At which biaxial strain in its plane does the mean nearest-neighbour distance of WSe2 (single layer) reach 2.537 Å, within 0.001 Å? I answer this question with calculations using r2SCAN+rVV10 in VASP. The available data are limited to the settings -0.5, 0, +0.5 and +1 %.

A first calculation at 0 % yields 2.534 Å.

It is known that stretching a crystal usually moves its atoms apart. With the current value too low, this points me towards +0.5 %, where the result is 2.537 Å.

With this result inside the tolerance, no further runs are needed. The search took two runs.